**Reaching a target lattice parameter a in La2AlRuO6 (P4/mmm) by varying the pressure**

To find the pressure at which La2AlRuO6 (P4/mmm) has a lattice parameter a of 5.419 Å, within 0.007 Å, a series of PET-OMAD-S calculations was run in UPET 0.3.1. Runs can be performed at 0, 4, 8, 12 and 16 GPa, and at no settings in between.

The search begins at 0 GPa, with a result of 5.482 Å. At this point the result is too high. It is known that pressure usually shortens the lattice parameters. This points the search toward 8 GPa, where the value is 5.414 Å. Since this falls within the tolerance, the search is finished.